# Searching crystals of space group Pmm2 for a wanted mean nearest-neighbour distance

Let's search 13 crystals of space group Pmm2 for one whose mean nearest-neighbour distance comes to 2.516 Å, within 0.040 Å, calculating one candidate at a time with LDA in VASP 6.6.1. For every candidate, we already know the mean atomic mass, listed here:

```
candidate,mean atomic mass (u)
Zr2TeN,81
TaNb2VN4,59
BaZr2PbO6,62
Cd2Hg2SeS3,100
AlGaAsN,46
Mg3Ag4Pt4Pb,124
Al2B2AsPN2,26
Ti2SeS,52
NiPtMo2,111
Ge3SnPb4,146
NbPb2BiO6,81
TaGaCd2Bi4,164
Al3B5N8,15
```

Here is what guides the choice: among crystals of space group Pmm2, a higher mean atomic mass mostly goes with a larger mean nearest-neighbour distance, going by earlier results.

Our first calculation is for TaGaCd2Bi4, which comes to 2.733 Å.

The result exceeds the target, and the search turns to a lower mean atomic mass. The choice is Ge3SnPb4, at 146 u, which yields 2.700 Å.

Drawing a straight line through these two points, the target falls near a mean atomic mass of 46 u. Closest among the remaining crystals is AlGaAsN (46 u), which gives 2.076 Å.

A straight line through the last two results puts the target at a mean atomic mass of about 117 u. Of the candidates left, NiPtMo2 is nearest, at 111 u, and gives 2.650 Å.

Taking a straight line through the last two results, the target lands at a mean atomic mass near 96 u, so we try Cd2Hg2SeS3, at 100 u, and get 2.527 Å.

So the search is over, since this crystal is the one being looked for.